I sought, among 12 crystals that contain niobium, a crystal with a formation energy of -0.7451 eV/atom within 0.0300 eV/atom. The formation energy was computed with PBE+D3(BJ) in VASP, one candidate at a time.

The candidates and their known mean atomic masses are as follows.

| candidate | structure | mean atomic mass (u) |
|---|---|---|
| LaNbBr2N2 | Pmm2 | 69.94 |
| TaNbS4 | P2/m | 67.02 |
| NbVTeS3 | P3m1 | 61.27 |
| NbW3S8 | Cmcm | 75.08 |
| NbWSe4 | C2/m | 98.77 |
| NbAgSe2O7 | Cmcm | 42.79 |
| ScNbS4 | P2/m | 44.35 |
| ZrHfNbTe6 | Cm | 125.36 |
| Nb2W3Se5S5 | Cm | 86.17 |
| NbCrS4 | Cm | 45.52 |
| NbWSeS3 | C2/m | 75.32 |
| NbMnW2S8 | P3m1 | 64.33 |

Earlier results for crystals that contain niobium show that those with a higher mean atomic mass mostly have a higher formation energy. I use this to guide the choice of the next candidate.

I began with ScNbS4, for which the formation energy comes out as -1.3784 eV/atom. Since the value falls short of the target, the next candidate should have a higher mean atomic mass. I chose ZrHfNbTe6 (125.36 u) and obtained -0.6914 eV/atom. The result is above the target. Moving to a lower mean atomic mass, I took NbWSe4, at 98.77 u, which gives -0.6961 eV/atom. Too high. The next choice is therefore NbWSeS3, with a lower mean atomic mass of 75.32 u. Its result is -0.9543 eV/atom. A linear estimate from the last two results places the target near a mean atomic mass of 94.32 u. The closest remaining candidate is Nb2W3Se5S5 (86.17 u), which gives -0.8516 eV/atom. The search therefore ends without a match. Taken together with the rule I followed in choosing candidates, the results so far place the wanted crystal at a mean atomic mass between 86.17 u and 98.77 u, yet none of the candidates I have not tried falls in that interval. The nearest result came from NbWSe4, at -0.6961 eV/atom.